Here we search 11 crystals of two elements for one whose density of states near the Fermi level comes to 0.61 states/eV per atom within 0.03 states/eV per atom. Calculations with PBE in ABINIT are run for one candidate at a time. Before these calculations, the structures had been relaxed with another method, r2SCAN. We do not need to calculate the mean atomic mass, because it is already known for all candidates, and the table lists it.

| candidate | structure | mean atomic mass (u) |
|---|---|---|
| NbRh | Pmma | 98 |
| CdTe | rock salt | 120 |
| ScBe5 | P6/mmm | 15 |
| Si3Sn | Pmma | 51 |
| NbAg | CsCl type | 100 |
| TiCd | R-3m | 80 |
| ZnAl | Fd-3m | 46 |
| NbAg | R-3m | 100 |
| NbAg | P4/mmm | 100 |
| WN | rock salt | 99 |
| ReB2 | Pmmn | 69 |

Our choice was guided by earlier results for crystals of two elements, which show that those with a higher mean atomic mass mostly also have a higher density of states near the Fermi level. Our first choice is TiCd (R-3m), with a calculated density of states near the Fermi level of 0.92 states/eV per atom. This is too high, so we next take a crystal with a lower mean atomic mass: Si3Sn, whose mean atomic mass is 51 u. It gives 0.12 states/eV per atom. The last two results define a straight line, which meets the target at a mean atomic mass of about 69 u. Of the remaining candidates, ReB2 with 69 u is nearest to this, and it gives 0.29 states/eV per atom. In all, three runs were made. Read together with the rule behind the search, their results put the mean atomic mass of the wanted crystal between 69 u and 80 u. No remaining candidate has a mean atomic mass in that range, so the search ends without a result. The closest was TiCd (R-3m), at 0.92 states/eV per atom.